## Pressure as a handle on the density of GaCuO2 (R-3m)

So, for GaCuO2 (R-3m), we're looking for the pressure where the density comes out at 6.84 g/cm³, within 0.03 g/cm³. Each run is a PET-OMAD-S calculation in UPET 0.3.1. Before guessing, remember that the setting can only be 0, 5, 10, 15 and 20 GPa, because those are the runs we are able to do.

Starting with 0 GPa, the result is 6.29 g/cm³. Here is the reasoning. The value is too low, and pressure raises the density. Following that, we pick 10 GPa and get 6.66 g/cm³. Put a straight line through the last two results and it crosses the target around 14.9 GPa. The closest setting on offer is 15 GPa, which gives 6.83 g/cm³. Close enough to 6.84 g/cm³, and the search ends after three runs.

All the runs just described are collected below, in the order they were carried out.

```
pressure (GPa),density (g/cm³)
0,6.29
10,6.66
15,6.83
```